Among 10 crystals that contain titanium we look for a crystal whose effective electron mass is 0.549 mₑ to within 0.050 mₑ. Each candidate is calculated separately with revPBE, using GPAW 26.7.0. The structures were not relaxed with the method used here but were obtained earlier with PBEsol.

Values of minimum direct gap, known from earlier calculations, are as follows for each candidate.

```
candidate      structure  minimum direct gap (eV)
Zr2TiSiO8          I-4m2                      3.5
Ba4ZrTiSn2O12     I4/mmm                      2.3
BaSrTi2O6           P4mm                      2.3
TiSnPb2O6           P4mm                      2.1
SrCaTi2O6           P4mm                      2.5
Hf2TiSiO8          I-4m2                      3.7
TiSiSn2O8          I-4m2                      2.1
Ba2SrTi3O9          Cmmm                      2.0
TiSiO4             F-43m                      4.2
TiSnPb2O6           I4mm                      2.7
```

The choice is guided by a trend seen in earlier results for crystals that contain titanium: where the minimum direct gap is larger, the effective electron mass is mostly larger.

For BaSrTi2O6, chosen first, the result is 0.604 mₑ. Since the value exceeds the target, we turn to a crystal with a smaller minimum direct gap, TiSnPb2O6 (P4mm) (2.1 eV). Its result is 0.810 mₑ. The result for TiSnPb2O6 (P4mm) moved away from the target, contrary to the rule of thumb. The minimum direct gap is therefore not all that determines the result. The search continues. A candidate with a smaller minimum direct gap should bring the value down. The next one is Ba2SrTi3O9, whose minimum direct gap is 2.0 eV, and it gives 0.583 mₑ. The search ends here after three runs: this crystal meets the target.